**Search among crystals of space group P3m1 for a crystal with a given mean nearest-neighbour distance**

We search 12 crystals of space group P3m1 for a mean nearest-neighbour distance of 2.422 Å, within 0.030 Å, with one PET-OMAD-S calculation in UPET per candidate. The table gives the known mean atomic mass of each candidate.

```json
[
  {"candidate": "Sc3In2BN6", "mean atomic mass (u)": 38.3},
  {"candidate": "In2BN3", "mean atomic mass (u)": 47.1},
  {"candidate": "Zn2Cd2TeS3", "mean atomic mass (u)": 72.4},
  {"candidate": "AlGa4SbN6", "mean atomic mass (u)": 42.6},
  {"candidate": "Cu3TeSe2", "mean atomic mass (u)": 79.4},
  {"candidate": "Al2GaP3", "mean atomic mass (u)": 36.1},
  {"candidate": "ZnCd3Se4", "mean atomic mass (u)": 89.8},
  {"candidate": "ZnPb4TeSe4", "mean atomic mass (u)": 133.8},
  {"candidate": "AlGa2SbN4", "mean atomic mass (u)": 43.0},
  {"candidate": "In4SbAs3", "mean atomic mass (u)": 100.7},
  {"candidate": "MgZnHgTe3", "mean atomic mass (u)": 112.2},
  {"candidate": "Al5InN6", "mean atomic mass (u)": 27.8}
]
```

Previous results for crystals of space group P3m1 link a higher mean atomic mass mostly to a larger mean nearest-neighbour distance, and the choice is based on this. We start with Al2GaP3, whose mean nearest-neighbour distance comes out as 2.362 Å. Too low. The next candidate has a higher mean atomic mass: AlGa4SbN6, at 42.6 u, gives 1.955 Å. The result for AlGa4SbN6 moved away from the target, against the rule of thumb, so the mean atomic mass is not all that counts. The search continues. Being too low, the result calls for a higher mean atomic mass. ZnCd3Se4, with 89.8 u, gives 2.561 Å. A linear estimate from the last two results places the target at a mean atomic mass of about 79.0 u. The closest remaining candidate is Cu3TeSe2, at 79.4 u, which gives 2.425 Å. This crystal matches the target of 2.422 Å within tolerance and is the one sought, found after four runs.